Calculations with revPBE in GPAW are used to find the biaxial strain in the (001) plane at which the density of AlInBi2 (P-4m2) is 6.098 g/cm³, within 0.007 g/cm³. Only the settings 0, +0.8, +1.6 and +2.4 % are accessible to the calculations.

The initial run is made at 0 % and yields 6.235 g/cm³. The current value is too high. It is known that stretching a crystal usually lowers its density. The search therefore moves to +0.8 %, which yields 6.185 g/cm³. From a linear estimate based on the last two runs, the target lies at about +2.19 %. The next run is therefore made at +2.4 %, the nearest available setting, and gives 6.096 g/cm³. With this result inside the tolerance, the search ends.